Which share of Ni replaced by Au gives Al3CoNi2 (P-3m1) the lattice parameter c we want?

The task is to find the share of Ni replaced by Au at which Al3CoNi2 (P-3m1) has a lattice parameter c of 4.9846 Å, within 0.0090 Å. I use PET-OMat-S in UPET for the calculations. You can choose among 0, 8.33, 16.67 and 25 %, since these are the settings at which runs can be done.

Starting at 25 %, I obtain 5.1776 Å.

My first run already used a setting at one end of the range, and its value came out too high. That leaves only settings on one side, so I try 16.67 % next. It gives 5.0675 Å.

Drawing a straight line through the last two results, I expect the target near 10.4 %. I run the closest available setting, 8.33 %, and get 5.0315 Å.

I keep going the same way, to 0 %, since the last step was right but too short. It yields 4.9899 Å.

That is close enough to 4.9846 Å, and the search ends.